Objective: find the pressure at which the lattice parameter a of Rb2SnBr6 (Fm-3m) reaches 10.2535 Å, within 0.0300 Å. Method: PBEsol calculations in Quantum ESPRESSO. The accessible settings are limited to 0, 1, 2, 3 and 4 GPa.

At 0 GPa, the first result is 10.6235 Å. Pressure usually shortens the lattice parameters. With the value too high, this points to 2 GPa as the next setting. Result: 10.2584 Å. This meets the target. Final setting: 2 GPa. Final value: 10.2584 Å. Runs used: two runs.